Screening of crystals of space group P-3m1 for a target maximum atomic spin moment

This section describes a search among 11 crystals of space group P-3m1 for a maximum atomic spin moment of 3.3 μB (tolerance 0.1 μB). Candidates were calculated sequentially with LDA in SIESTA. All calculations used structures that had been relaxed beforehand with PBE. The following table lists, for each candidate, the density of states near the Fermi level established in earlier calculations.

| candidate | DOS within 0.2 eV of the Fermi level (states/eV per atom) |
|---|---|
| Co2Ru3 | 1.58 |
| MnZnTe2 | 0.47 |
| NiPd5 | 1.93 |
| MnCo2RuSi2 | 0.57 |
| FeNi2O3 | 1.26 |
| NiPd | 2.05 |
| MnCo2RuGe2 | 0.52 |
| MnCo2RuPb2 | 0.58 |
| CoCu | 0.64 |
| MnCo2RuSn2 | 0.50 |
| MnNi2O3 | 0.94 |

The choice of the next candidate draws on earlier results for crystals of space group P-3m1, in which a higher density of states near the Fermi level was mostly accompanied by a smaller maximum atomic spin moment.

The first calculation, for CoCu, yields a maximum atomic spin moment of 1.5 μB.

The value lies below the target. The next candidate, MnZnTe2, has a lower density of states near the Fermi level of 0.47 states/eV per atom and yields 4.3 μB.

The last two results, connected by a straight line, point to a density of states near the Fermi level of around 0.53 states/eV per atom. Of those remaining, MnCo2RuGe2 lies nearest at 0.52 states/eV per atom and yields 3.0 μB.

The result is under the target, so we moved to MnCo2RuSn2, a crystal with a lower density of states near the Fermi level (0.50 states/eV per atom). Its value is 3.3 μB.

Its value matches the target of 3.3 μB within the tolerance, so this is the crystal being looked for.